# Search for a target minimum direct gap among crystals that contain rubidium

Calculations with HSE06@PBE in GPAW 26.7.0 were used to find which of 13 crystals that contain rubidium has a minimum direct gap of 5.9 eV, within 0.2 eV. We calculated one candidate at a time. Structural relaxation was carried out earlier with a separate method, PBE. The candidates and their known mean atomic mass are listed below.

| candidate | mean atomic mass (u) |
|---|---|
| Rb2TeBr6 (Fm-3m) | 86.4 |
| Cs2RbF3 (I4/mmm) | 68.0 |
| CsRbLi4Cl6 (C2/m) | 38.2 |
| RbBe2BO3F2 (R32) | 22.3 |
| RbBiSe2 (R-3m) | 113.1 |
| RbNaHI (P4mm) | 59.1 |
| RbLuS2 (R-3m) | 81.1 |
| Rb4Si2GeCS2 (Cm) | 54.7 |
| RbReO4 (I4_1/a) | 55.9 |
| RbKZn2F6 (Fm-3m) | 36.9 |
| CsRbH2 (R-3m) | 55.1 |
| RbK3F4 (Cmmm) | 34.8 |
| Cs3Rb2Cl5 (P4/mmm) | 74.7 |

The search is guided by a trend seen in earlier results for crystals that contain rubidium. In these, a higher mean atomic mass is mostly accompanied by a smaller minimum direct gap. For the first candidate, RbK3F4, the minimum direct gap came out as 7.9 eV. To lower the result, the next candidate needed a higher mean atomic mass. RbReO4, with 55.9 u, gave 6.0 eV. It is therefore the crystal that was looked for. The search required two runs.